We want to find the pressure at which MnHgSeS (P3m1) has a lattice parameter c of 6.755 Å, allowing a tolerance of 0.004 Å. The calculations use PET-OMat-S in UPET 0.3.1. Only the settings 0, 0.5, 1 and 2 GPa were available for the runs.

Starting at 0 GPa, we obtain 6.836 Å. With the value too high, the choice of the next setting follows from the fact that pressure usually shortens the lattice parameters. Accordingly, 0.5 GPa is tried next, and it yields 6.815 Å. A straight line through the last two runs reaches the target at about 1.93 GPa. The nearest available setting is 2 GPa, which gives 6.756 Å. This is within the tolerance, and the search ends with three runs in total.